We search 12 crystals that contain gallium for one with a Debye temperature of 526.8 K to within 10.0 K, running PET-MAD-S 1.6 calculations in UPET one candidate at a time.

The table below lists the volume per atom for every candidate, taken from earlier calculations.

```
candidate	volume per atom (Å³)
AlGa2InBi2As2 (Pm)	28.667
GaIn5SbAs5 (P3m1)	28.521
LiGaS2 (I-42d)	19.997
Al3GaInSb5 (Cm)	30.404
AlGa5As3N3 (Pm)	16.348
GaIn2SbAs2 (I-4m2)	28.479
GaInAs2 (P-4m2)	25.571
AlGa2AsN2 (P3m1)	14.141
Ga4SbAsP2 (Cm)	22.891
AlGaBN3 (P3m1)	9.236
GaBP2 (R3m)	15.723
Ga2In4As3P3 (Cm)	25.128
```

For crystals that contain gallium, earlier results suggest a simple guide: a larger volume per atom usually comes with a lower Debye temperature. The search begins with GaIn2SbAs2, which gives 240.0 K. We need to go up, so we try a smaller volume per atom: GaBP2 at 15.723 Å³, which gives 609.9 K. The last two results, joined by a straight line, call for a volume per atom of about 18.589 Å³. We take LiGaS2, the nearest remaining match at 19.997 Å³, and get 347.0 K. Drawing a straight line through the two latest results suggests a volume per atom of about 17.074 Å³. The closest remaining candidate is AlGa5As3N3 (16.348 Å³), which gives 421.8 K. After four runs, the search ends without a match. Judging by the results so far and the rule that guided the search, the crystal we want should have a volume per atom between 15.723 Å³ and 16.348 Å³, but none of the untried candidates falls in that range. The closest result came from GaBP2, at 609.9 K.